This search looks for the thickness of a film with (0001) faces that gives TiZnO3 (R-3) a mean nearest-neighbour distance of 1.9097 Å, within 0.0006 Å. All runs use PET-OMat-S in UPET. Runs can only be done at the following settings: 4.6, 9.2, 13.8 and 18.4 Å.

The first result, at 9.2 Å, is 1.9016 Å.

The value is too low, but one run does not show the direction. We try 4.6 Å next and get 1.8980 Å.

The last step went the wrong way, so the next run is on the other side, at 18.4 Å. It gives 1.9097 Å.

The target of 1.9097 Å is met within the tolerance, and the search ends here.